Goal: find which of 12 oxygen vacancies has a defect formation energy of 0.865 eV, within 0.100 eV. We calculate the defect formation energy one candidate at a time with PBEsol in Quantum ESPRESSO 7.5.

Earlier calculations give the maximum shift of a host atom for each candidate, listed in the table below.

| candidate | crystal structure | defect | max. shift of a host atom (Å) |
|---|---|---|---|
| ZrHfO4 | I-4m2 | O vacancy (next to 1 Hf and 2 Zr), cell of 29 atoms | 0.05 |
| Sr2TiNbO6 | P4/mmm | O vacancy (next to 2 Ti), cell of 29 atoms | 0.14 |
| BaSb2O6 | P-31m | O vacancy, cell of 26 atoms | 0.21 |
| Zr3HfO8 | Amm2 | O vacancy (site 6 of 6), cell of 23 atoms | 0.08 |
| Ba2HfTiO6 | Fm-3m | O vacancy, cell of 39 atoms | 0.10 |
| ZrHf2TiO8 | C2/m | O vacancy (next to 1 Hf, 1 Ti and 1 Zr), cell of 35 atoms | 0.14 |
| SrMoSnO6 | P312 | O vacancy, cell of 26 atoms | 0.29 |
| SiO2 | P6_322 | O vacancy (site 1 of 2), cell of 35 atoms | 0.64 |
| SrCaRu2O6 | Amm2 | O vacancy (site 4 of 4), cell of 29 atoms | 0.15 |
| ZrTi2GeO8 | Cm | O vacancy (site 3 of 8), cell of 35 atoms | 0.19 |
| CaCdO2 | P4/mmm | O vacancy (next to 4 Ca and 2 Cd), cell of 31 atoms | 0.10 |
| Ba3TiAl2O8 | Cm | O vacancy (site 8 of 8), cell of 27 atoms | 0.10 |

Among oxygen vacancies, a larger maximum shift of a host atom mostly goes with a lower defect formation energy, according to earlier results. The search uses this to pick candidates.

We begin the search at the O vacancy in BaSb2O6, which yields 3.606 eV. That is too high, so we move to a crystal with a larger maximum shift of a host atom: the O vacancy in SiO2, at 0.64 Å. It gives 0.860 eV. This crystal fits 0.865 eV, so the search closes after two runs.